Search for a target Young's modulus among crystals that contain scandium

Calculations with PET-OMAD-S in UPET, carried out for one candidate at a time, are used to find which of 10 crystals that contain scandium has a Young's modulus of 131.2 GPa within 10.0 GPa.

Values of volume per atom for the candidates, obtained in earlier calculations, are collected in the table below.

```
candidate,structure,volume per atom (Å³)
YSc3Al3N7,R3m,10.3
ScAuSi,half-Heusler,19.1
YSc2InN4,I-4m2,12.3
ScAg2,I4/mmm,18.0
Y3Sc2InP6,P3m1,20.5
ScTi6V,P-6m2,16.8
Sc3GaInN5,Cm,11.1
Sc6AlGaN8,C2,10.6
Sc3GaGe,Pm-3m,24.3
Y3ScNi4Bi4,P-43m,21.2
```

Among crystals that contain scandium, a larger volume per atom has in earlier results mostly gone together with a lower Young's modulus, and the selection follows this relation. The initial calculation, for Sc3GaInN5, yields 290.9 GPa. The value lies above the target. The search therefore moves to ScAg2, with a larger volume per atom of 18.0 Å³, and obtains 102.5 GPa. A straight line through the last two results places the target at a volume per atom of about 16.9 Å³. Of the remaining candidates, ScTi6V comes closest (16.8 Å³) and gives 122.6 GPa. The result matches the target of 131.2 GPa within the tolerance, so this is the crystal that was looked for.